This section determines the strain along [11-20] under uniaxial stress that brings the volume per atom of BN (wurtzite) to 5.890 Å³ within 0.006 Å³. The calculations use PBE in ABINIT. We can run the calculation only at -2.4, -1.6, -0.8 and 0 %.

The search opens with a run at 0 %. It yields 5.970 Å³. So far the value is too high. Given that stretching a crystal usually gives it more volume, the search turns to −0.8 %, where the calculation yields 5.931 Å³. A straight line through the two latest runs meets the target near −1.64 %. The closest setting on offer is −1.6 %. It returns 5.892 Å³. The value falls within the tolerance, which concludes the search.